We want to find which of 11 crystals of space group P-43m has a density of 2.16 g/cm³, within 0.10 g/cm³. We calculate the density for one candidate at a time with PBE in VASP 6.6.1.

The table below lists the known mean atomic mass of each candidate.

| candidate | mean atomic mass (u) |
|---|---|
| BiSe4 | 105.0 |
| Zn3CdTe4 | 102.4 |
| Hf5F | 151.9 |
| Be3CdSe4 | 56.9 |
| BeCd3Te4 | 107.1 |
| Ge3S4 | 49.4 |
| MgSi4N | 25.1 |
| Zr3AlN4 | 44.6 |
| CaGe4N | 57.4 |
| Zn3BeTe4 | 89.4 |
| FeBr4 | 75.1 |

Among crystals of space group P-43m, a higher mean atomic mass mostly goes with a higher density, according to earlier results. This guides which candidate I pick next.

1. For the first candidate, Zn3BeTe4, we obtain 5.34 g/cm³.
2. This is above the target, so we pick a crystal with a lower mean atomic mass next: Zr3AlN4, with a mean atomic mass of 44.6 u. It gives 5.21 g/cm³.
3. Since the last value is too high, the next candidate is MgSi4N, with a lower mean atomic mass of 25.1 u. We obtain 2.14 g/cm³.

The search stops here, after three runs, because this crystal meets the target closely enough.